### The lattice parameter b of VMoSi3Ge (Amm2) as a function of pressure

The aim is to find the pressure that brings the lattice parameter b of VMoSi3Ge (Amm2) to 4.506 Å, to within 0.002 Å. Calculations use r2SCAN in VASP. Runs can only be done at 0, 1.5, 3 and 4.5 GPa.

First, at 0 GPa: 4.530 Å. The value so far is too high. Since pressure usually shortens the lattice parameters, the next run uses 1.5 GPa, which gives 4.517 Å. Linearly, the last two runs point to about 2.8 GPa. Running at 3 GPa, the nearest available, yields 4.505 Å. This lies within the tolerance of the target, so the search ends after three runs.